The aim is to find the pressure at which Ge (Ia-3) has a change in volume per atom of −3.76 %, within 0.20 %. The runs were made with Tersoff in LAMMPS. The choice is limited to 1, 2, 3 and 4 GPa, since these are the only settings at which runs can be made.

The search starts at 1 GPa, with a result of −1.34 %. The search began at the edge of the available settings, where the result came out too high. This leaves one direction open, and the run with 3 GPa gives −3.75 %. The target, −3.76 %, is reached within the tolerance, so the search ends.